### Which share of P replaced by S gives TaWMo2P4 (Amm2) the right lattice parameter c

We want to find the share of P replaced by S at which TaWMo2P4 (Amm2) has a lattice parameter c of 11.3057 Å, give or take 0.0010 Å. To get there, we run r2SCAN in VASP. The runs are limited to 0, 8.33, 12.5 and 25 %, with nothing in between.

At 12.5 %, the result is 11.3024 Å. We're under the target. To see which way things go, we try 8.33 %, and that gives 11.2985 Å. We moved away from the target there, so next we go to 25 %, on the opposite side, which gives 11.3076 Å. So the search ends without a match. The settings 12.5 % and 25 % sit next to each other and bracket 11.3057 Å, yet both miss the tolerance. The best we have is 25 % with 11.3076 Å, and interpolating linearly puts the target at roughly 20.4 %.